### Which of the crystals of space group R3m that contain oxygen has the wanted volume per atom?

Here the question was which of 13 crystals of space group R3m that contain oxygen reaches a volume per atom of 15.06 Å³, to within 0.20 Å³. The candidates were done one after another with LDA in CP2K.

The table below gives the mean atomic mass of each candidate, which was known in advance.

| candidate | mean atomic mass (u) |
|---|---|
| Zn3GeO4 | 41.60 |
| GaInCdO4 | 51.56 |
| InPO3 | 38.76 |
| AlSbO3 | 39.35 |
| InGaZnO4 | 44.85 |
| MgGaInO4 | 38.98 |
| Fe3PO7 | 28.23 |
| Al2O3 | 20.39 |
| ScSbO3 | 42.94 |
| ZrTiPb2O6 | 64.95 |
| Ti3GeO8 | 28.69 |
| MgCd2HgO4 | 64.21 |
| MgZn3O4 | 35.56 |

A helpful pattern from earlier work on crystals of space group R3m that contain oxygen is that those with a higher mean atomic mass mostly have a larger volume per atom. We can use that to decide which candidate to try.

Starting with Fe3PO7, the calculated volume per atom is 11.37 Å³. The result is below the target. I therefore moved to a crystal with a higher mean atomic mass, namely ScSbO3 (42.94 u), which gives 14.03 Å³. Drawing a straight line through the last two points, the target should lie near a mean atomic mass of 48.64 u. The closest remaining candidate is GaInCdO4 at 51.56 u, which gives 12.54 Å³. Against expectation, the result for GaInCdO4 is further from the target. The mean atomic mass is evidently not the whole story, so the search continues. Since the value falls short, the next candidate is MgCd2HgO4, whose mean atomic mass of 64.21 u is higher. The result is 15.02 Å³. This crystal is the answer, since its result is within the tolerance of the target.